Calculations with MACE-MPA-0+D3(BJ) in MACE are made for one candidate at a time, to find which of 11 crystals that contain magnesium has a mean nearest-neighbour distance of 2.07 Å within 0.03 Å. Each candidate is listed below with its mean atomic mass, known in advance.

```
candidate	mean atomic mass (u)
MgZrTiO5 (Amm2)	30
MgIn2Se4 (I-42d)	81
MgZn4O5 (R3m)	37
MgGeN2 (P3m1)	31
SrMgTi2O6 (Fm-3m)	30
Mg5CdO6 (Cm)	27
Mg2N2O7 (C2/m)	17
MgZnCl4 (C2/m)	39
MgZn4Te5 (R3m)	92
MgZnCd2O4 (Cm)	47
Mg2ZnCd5O8 (Pm)	50
```

For crystals that contain magnesium, a higher mean atomic mass has mostly been found together with a larger mean nearest-neighbour distance. The next candidate is chosen on this basis.

Mg5CdO6 is calculated first and yields 1.98 Å. Too low a value is obtained, so the search moves to a higher mean atomic mass. For MgGeN2, with 31 u, the result is 1.88 Å. Against the rule of thumb, the result for MgGeN2 lies further from the target, so other factors besides the mean atomic mass must play a role. The search continues. As the value is too low, MgZnCd2O4 is calculated next, its mean atomic mass being higher at 47 u. The result is 2.03 Å. From a linear estimate through the last two results, the target corresponds to a mean atomic mass of about 51 u. The closest remaining candidate is Mg2ZnCd5O8, with 50 u, which yields 2.06 Å. The target is met by this crystal, so no further candidates are examined.